Calculations with PBEsol in SIESTA 5.4.2 are used to find a biaxial strain in the (10-10) plane for Al3Cu2 (P-3m1). At that setting, the density should equal 4.652 g/cm³ within 0.008 g/cm³. Calculations are available only at the following settings: -1.6, -0.8, 0, +0.8 and +1.6 %.

The first setting is 0 %. It gives 4.696 g/cm³. So far the result is too high. It is known that stretching a crystal usually lowers its density. The search therefore moves to +1.6 %. The value there is 4.607 g/cm³. The last two runs define a straight line. It meets the target at roughly +0.79 %. The closest setting available is +0.8 %, with a result of 4.653 g/cm³. This is within the tolerance. No further run is needed.